### Target mean nearest-neighbour distance among crystals of space group P6/mmm

Which of 13 crystals of space group P6/mmm has a mean nearest-neighbour distance of 2.81 Å, within 0.03 Å? Mean nearest-neighbour distance is calculated for one candidate at a time with PBEsol in the unnamed plane-wave code.

Each candidate is listed with its known mean atomic mass.

| candidate | mean atomic mass (u) |
|---|---|
| NbAl2 | 49 |
| ScNbB4 | 30 |
| LaZn3Si2 | 65 |
| NbCo6Ge6 | 68 |
| WO3 | 58 |
| Nb4Al3 | 65 |
| ZrCo6Ge6 | 68 |
| PrZn3Si2 | 66 |
| LiPt5 | 164 |
| Si2Sn | 58 |
| YMn6Sn6 | 87 |
| ZrNb3B8 | 38 |
| SrGa2Ag3 | 92 |

For crystals of space group P6/mmm, earlier results indicate that the mean nearest-neighbour distance is mostly larger where the mean atomic mass is higher. Candidates are selected accordingly.

For ZrCo6Ge6, the first candidate, the calculation gives 2.43 Å.

The result falls short of the target. The next choice, SrGa2Ag3, has a higher mean atomic mass of 92 u and gives 2.80 Å.

This is the crystal being searched for, and the search ends.